**A crystal with a target band gap among crystals of space group P1**

The aim is to find which of 12 crystals of space group P1 has a band gap of 1.08 eV, within 0.07 eV. The band gap is calculated for one candidate at a time, with r2SCAN in GPAW 26.7.0. The geometries used here come from an earlier relaxation with PBEsol.

The candidates and their known mean atomic masses are listed below.

```
candidate       mean atomic mass (u)
MgZn3Hg2Se6                     91.3
SiSn3Se4S4                      69.0
Si3SnSe4S4                      53.9
AlGa5As4P2                      61.4
AlGa6InAs4P4                    61.5
Al4GaAs2P3                      42.0
Zn6As2PBr3                      67.7
NaLiLa2Ti4O12                   34.6
Al2Ga4PN5                       36.2
Al3Ga5Te2Se2S4                  60.7
Al3In2BN6                       33.8
Si2AsP3O14                      22.4
```

Among crystals of space group P1, a higher mean atomic mass mostly goes with a smaller band gap, as earlier results show. The search uses this to choose the next candidate. Beginning with Al3Ga5Te2Se2S4, the calculated band gap is 1.63 eV. Since the result is too high, SiSn3Se4S4 is chosen next for its higher mean atomic mass of 69.0 u. It yields 2.01 eV. The rule of thumb fails for SiSn3Se4S4, whose result moved away from the target. The mean atomic mass does not determine everything. Since the result lies above the target, a crystal with a higher mean atomic mass is taken next: MgZn3Hg2Se6, at 91.3 u, which gives 1.08 eV. This value is within the tolerance. The search thus ends after three runs with this crystal.